### Screening crystals that contain lutetium by minimum direct gap

Goal: a minimum direct gap of 3.394 eV, to within 0.100 eV. The candidates are 11 crystals that contain lutetium. PBEsol calculations in GPAW are run for one at a time. From earlier calculations, we already have the formation energy for each candidate:

| candidate | structure | formation energy (eV/atom) |
|---|---|---|
| LuScAl2S6 | P2_1/c | -1.4179 |
| CaLuScTe2Se2 | P2/m | -1.5821 |
| Lu3TaO7 | C222_1 | -3.4025 |
| Cs2LuAgI6 | Fm-3m | -1.3971 |
| LuPO4 | P2_1/c | -2.9667 |
| La2LuY3O9 | P3m1 | -3.5225 |
| Lu2HfSiO7 | Cm | -3.3189 |
| LaLuTa2O8 | C2 | -3.2493 |
| LuYAl2O6 | I-42m | -3.3161 |
| LaLuCu2Te2O2 | P4mm | -1.8307 |
| LuScAl2O6 | P2_1/c | -3.1171 |

Earlier results for crystals that contain lutetium show a trend. Those with a higher formation energy mostly have a smaller minimum direct gap. This guides the choice.

The search begins with LaLuCu2Te2O2. It gives 1.228 eV.

Below target, so the search turns to a lower formation energy. LuScAl2O6 has -3.1171 eV/atom and gives 3.036 eV.

The linear estimate is a formation energy of about -3.3718 eV/atom. Nearest among the rest is Lu3TaO7, with -3.4025 eV/atom. Its result is 3.364 eV.

The result matches 3.394 eV within the tolerance. The search among the crystals stops here.